Tuning Al5Ga3As5N3 (Cm) to a wanted mean nearest-neighbour distance by varying the biaxial strain in the (100) plane

At what biaxial strain in the (100) plane does Al5Ga3As5N3 (Cm) reach a mean nearest-neighbour distance of 2.1503 Å, to within 0.0007 Å? Calculations with PBEsol in VASP 6.6.1 can settle this. You can't pick an arbitrary value here. Runs are possible only at 0, +0.5, +1 and +1.5 %.

I started at 0 %, which gives 2.1450 Å.
The value so far is too low. Since stretching a crystal usually moves its atoms apart, the next setting to try is +0.5 %, and that gives 2.1484 Å.
From the last two results, a straight line hits the target at roughly +0.78 %. The nearest setting, +1 %, gives 2.1517 Å.
This is a case where the available settings are simply too coarse. The results for the neighbours +0.5 % and +1 % bracket 2.1503 Å, but neither is within tolerance. The nearest is +1 %, at 2.1517 Å. A straight-line interpolation between the two suggests about +0.79 %.